For AcClO (P4/nmm), which share of Cl replaced by Br gives a density of 7.36 g/cm³, to within 0.02 g/cm³? Calculations with r2SCAN, run in the unnamed plane-wave code, will tell us. Calculations are possible at 0, 25, 50, 75 and 100 %, but not at any setting in between.

Starting at 75 %, we obtain 7.49 g/cm³.
This lies above the target, and one point alone does not tell us which way to move. At 25 % we obtain 7.26 g/cm³.
A linear estimate from the last two runs puts the target at about 47 %. The nearest setting we can use is 50 %, giving 7.37 g/cm³.
As this falls within the tolerance, we stop the search, having made three runs in total.

All of the runs mentioned in this section are set out in the table below, in order of when they were carried out.

| share replaced (%) | density (g/cm³) |
|---|---|
| 75 | 7.49 |
| 25 | 7.26 |
| 50 | 7.37 |